## Screening crystals that contain arsenic by maximum zone-centre phonon frequency without LO shift

Which of the 9 crystals that contain arsenic reaches a maximum zone-centre phonon frequency without LO shift of 331 cm⁻¹, within 7 cm⁻¹, follows from calculations with PET-MAD-S 1.6 in UPET 0.3.1, run for one candidate at a time. The table below lists the bulk modulus for each candidate, taken from earlier calculations.

\begin{tabular}{lrr}
\hline
candidate & structure & bulk modulus (GPa) \\
\hline
Ga3In2SbAs4 & R3m & 55 \\
In5As4P & Imm2 & 57 \\
GaInBiAs & R3m & 47 \\
In2BiAs & P-4m2 & 54 \\
MgGa2As2 & R-3m & 64 \\
Al3AsPN & P3m1 & 95 \\
In8AsP7 & Cm & 63 \\
Ga5SbAs2P2 & Imm2 & 65 \\
Zn6Bi3As & R-3m & 49 \\
\hline
\end{tabular}

For crystals that contain arsenic, earlier results link a higher bulk modulus to a higher maximum zone-centre phonon frequency without LO shift in most cases. The choice of the next candidate follows this trend.

Ga5SbAs2P2 comes first and gives 354 cm⁻¹.

The value is too high, so In8AsP7, with a lower bulk modulus of 63 GPa, comes next and gives 326 cm⁻¹.

The search ends here, after two runs, with this crystal as the answer.